# Finding the share of W replaced by V at which ReW6 (C2/m) reaches a target lattice parameter b

To locate the share of W replaced by V at which ReW6 (C2/m) attains a lattice parameter b of 4.4784 Å within 0.0020 Å, we performed MACE-MPA-0 calculations in MACE 0.3.16 at several settings. The setup permits computations at 0, 4.17, 8.33 and 16.67 %, and no further settings are included in the series.

Starting at 4.17 %, we obtain 4.4677 Å. This value is too low, and since a single run does not show which way to go, a second run is made at 16.67 %. It gives 4.4354 Å. From a straight line through the last two points, the target should lie at about 0.0 %. The closest setting that can be used is 0 %, which yields 4.4773 Å. The result therefore agrees with the target of 4.4784 Å within the tolerance, and no further runs are needed.

All calculations made in the course of this search appear in the table below, in the order in which they were run.

```
share replaced (%)   b (Å)
4.17                4.4677
16.67               4.4354
0                   4.4773
```